The density of BaO2 (I4/mmm) depends on the share of Ba replaced by Sr. The aim is a value of 4.8 g/cm³, within 0.1 g/cm³. The runs use MACE-MPA-0+D3(BJ) in MACE. Calculations are available only at 0, 25, 50, 75 and 100 %.

Run 1 is at 100 % and gives 4.6 g/cm³. A value that is too low came from the first run. That run used a setting at the end of the range. The remaining candidates all lie on one side. 50 % comes next. The result is 5.0 g/cm³. By a straight line through the last two results, the target lies at about 75 %. Of the available settings, 75 % is nearest. It yields 4.8 g/cm³. The tolerance is met. The search took three runs in total.